This section follows a search for the strain along [100] under uniaxial stress at which the density of Si2GeSnO8 (Cmm2) equals 5.57 g/cm³ within 0.01 g/cm³, using SevenNet-l3i5+D3(BJ) in SevenNet. The calculations can only be run at the following settings: -3, -2, -1 and 0 %.

We start at −1 % and obtain 5.62 g/cm³.

Our current result is too high. We know from physics that stretching a crystal usually lowers its density. This points to 0 % as the next setting, and the calculation gives 5.58 g/cm³.

With this value inside the tolerance, the search is complete after two runs.